### A target Young's modulus among crystals that contain zinc

Among 14 crystals that contain zinc, we look for one with a Young's modulus of 113 GPa within 2 GPa. PBE calculations in GPAW 26.7.0 handle one candidate after the other.

The following table lists the volume per atom for each candidate, taken from earlier calculations.

| candidate | volume per atom (Å³) |
|---|---|
| ZnTe (rock salt) | 23.87 |
| LiZn2Au (Heusler) | 15.13 |
| Zn5CdSeS5 (P3m1) | 21.61 |
| MnZn3 (Cu3Au type) | 13.83 |
| Zn2TeSe (P3m1) | 26.42 |
| LiZnAs (half-Heusler) | 17.74 |
| Zn2TeSe (R3m) | 26.40 |
| ZnS (zinc blende) | 20.13 |
| CdZnS2 (Pmc2_1) | 22.87 |
| Y2ZnSe4 (spinel) | 27.24 |
| MgZn2CdO4 (P3m1) | 13.34 |
| Zn2HgSe2S (I-4m2) | 24.52 |
| ZnRhIrGe (F-43m) | 14.07 |
| TiZn3 (Cu3Au type) | 15.04 |

The search draws on a trend from earlier results: crystals that contain zinc with a larger volume per atom mostly have a lower Young's modulus.

The search begins with Zn2TeSe (R3m), which gives 63 GPa.

That is too low, so the next candidate has a smaller volume per atom: TiZn3, at 15.04 Å³. It gives 114 GPa.

With this result inside the tolerance, the search is complete.